We search 12 crystals that contain silicon for a density of 10.3 g/cm³, within 0.3 g/cm³, with one PBE+D3(BJ) calculation in VASP per candidate.

The known mean atomic mass of the candidates is as follows:

| candidate | structure | mean atomic mass (u) |
|---|---|---|
| WSi2 | P6_222 | 80 |
| Si3N4 | P6_3 | 20 |
| HfSiO4 | I4_1/amd | 45 |
| ZnGaSiH | P3m1 | 41 |
| NbSi2 | P6_222 | 50 |
| SiC | zinc blende | 20 |
| SiO2 | P4_12_12 | 20 |
| SiO2 | P6_3mc | 20 |
| ZrSiS | P4/nmm | 50 |
| Sr2Si4Bi | P4/mmm | 71 |
| SiO2 | I-42d | 20 |
| RuSi | CsCl type | 65 |

Previous results for crystals that contain silicon link a higher mean atomic mass mostly to a higher density, and the choice is based on this.

For the first candidate, SiO2 (I-42d), the density is 2.3 g/cm³. Too low. The next candidate has a higher mean atomic mass: WSi2, at 80 u, gives 10.1 g/cm³. This crystal matches the target of 10.3 g/cm³ within tolerance and is the one sought, found after two runs.